I wanted to know at which pressure the lattice parameter c of MoSeS (Cm) would come to 5.5484 Å, within 0.0020 Å. This was worked out with PBE+D3(BJ) calculations in the unnamed plane-wave code. For this question, the available settings were 0, 0.5, 1, 1.5 and 2 GPa, and each run used one of these values.

The first setting tried was 0 GPa, and the result was 5.5587 Å. At this point the value was too high. From physics, pressure usually shortens the lattice parameters. Following this, 1 GPa was run next and gave 5.5411 Å. From a straight line through the two most recent runs, the target lay at about 0.59 GPa. The next run was made at 0.5 GPa, the nearest available setting, and gave 5.5497 Å. This was within the tolerance of the target, so the search ended.